## Target mean nearest-neighbour distance for AuPd2 (Cmcm): search over pressure

The pressure is sought at which AuPd2 (Cmcm) has a mean nearest-neighbour distance of 2.8287 Å, to within 0.0020 Å. The mean nearest-neighbour distance is calculated with optB88-vdW using SIESTA. Calculations are available only at the following settings: 0, 2, 4 and 8 GPa.

Starting at 8 GPa, the calculation returns 2.7822 Å. It is known that pressure usually brings the atoms closer together. As the value was too low, the search moved to 2 GPa, and the result was 2.8166 Å.

A linear estimate based on the last two runs points to about -0.1 GPa, and the nearest available setting, 0 GPa, yields 2.8290 Å. This is within the tolerance, and the search was stopped after three runs.

The following table summarizes every run described in the text, in the sequence in which it was performed.

```
pressure (GPa),mean nearest-neighbour distance (Å)
8,2.7822
2,2.8166
0,2.8290
```